Problem: find one of 16 crystals of space group Pm that contain nitrogen with a Young's modulus of 354 GPa, allowing 10 GPa. Calculations use PET-OMat-S in UPET, one candidate at a time.

For each candidate, the formation energy from earlier calculations is:

```
candidate     formation energy (eV/atom)
Y3Sc4GaN8                          −1.59
Y4Sc2InBN8                         −1.34
ZrHf3Nb2C3N3                       −1.28
Hf3Nb2Mo3N8                        −0.93
AlGa2As2N                          −0.30
ZnAl6SiN8                          −1.29
AlIn3N4                            −0.29
Si3Sn3N8                           −0.33
Ta2NbCN2                           −0.86
Ga3As3N8                            0.27
AlIn7AsN7                          −0.02
GaInSbN                             0.08
Sc5Al3N8                           −1.63
Al3Ga3In2N8                        −0.67
AlGa5As5N                          −0.29
AlIn2PN2                           −0.19
```

Among crystals of space group Pm that contain nitrogen, a higher formation energy mostly goes with a lower Young's modulus, according to earlier results. The search uses this rule.

The first candidate is GaInSbN. Its Young's modulus comes out as 36 GPa. The result falls short of the target. We therefore choose Y3Sc4GaN8, whose formation energy is lower (−1.59 eV/atom), and obtain 232 GPa. This is too low, so a crystal with a lower formation energy is tried next: Sc5Al3N8, whose formation energy is −1.63 eV/atom. It gives 347 GPa. This is the required crystal. The search took three runs.